The aim is to find, among 13 crystals that contain oxygen, a crystal whose density is 7.21 g/cm³ to within 0.20 g/cm³. The density was computed with MACE-MPA-0 in MACE 0.3.16, one candidate at a time. For all candidates, the mean atomic mass is already known. The values are given in the following table.

```
candidate   structure  mean atomic mass (u)
Li2CO3           C2/m                 12.31
BeSiCO             Pm                 16.28
ZrHf2SnO8         R3m                 57.91
Y2ScAlO6           Cm                 34.57
Hf3TiO8         P-43m                 59.28
Cs3PtO2      P4_2/mnm                104.30
BaSrHf2O6        Amm2                 67.79
Ba4Cu2S3O3         Cm                 68.38
MoSnO4           Cmmm                 46.44
Zr3SnO8          Immm                 43.36
Rh2Pb2O5       P4/mmm                 77.80
RbTlBi2O4          C2                 96.48
In2O3          P3_121                 55.53
```

In earlier results for crystals that contain oxygen, the mean atomic mass and the density mostly rise together, so that a higher mean atomic mass goes with a higher density. We use this to pick candidates. We started with BaSrHf2O6, which gives 7.77 g/cm³. Since the result is too high, we moved to a lower mean atomic mass and calculated Hf3TiO8 (59.28 u), obtaining 9.04 g/cm³. For Hf3TiO8, the value moved away from the target instead of toward it. Clearly the mean atomic mass is not the only factor, but the search goes on. Since the result is too high, we moved to a lower mean atomic mass and calculated Y2ScAlO6 (34.57 u), obtaining 4.05 g/cm³. Fitting a straight line to the last two results gives a mean atomic mass of about 50.22 u for the target. The next candidate is MoSnO4 (46.44 u), the nearest one remaining, which gives 6.24 g/cm³. From the last two results, a straight line suggests a mean atomic mass of about 51.70 u. The nearest candidate still available is In2O3, with 55.53 u, and its result is 7.25 g/cm³. The search is complete: this is the crystal being looked for.